Here the task is to find which share of Si replaced by Ge gives Si3N4 (I-43d) an electronic permittivity of 4.89, within 0.06, and PBE calculations in VASP do the work. What we have to work with is a fixed set of settings, namely 0, 16.7, 66.7, 83.3 and 100 %.

The first run is at 66.7 %, and it comes out at 5.40. We're too high, and we need a second point to see the trend, so we run at 16.7 %. The result is 4.86.

This lands close enough to 4.89, so we are done after two runs. Interpolated between the runs, the setting for exactly 4.89 would be about 19.5 %.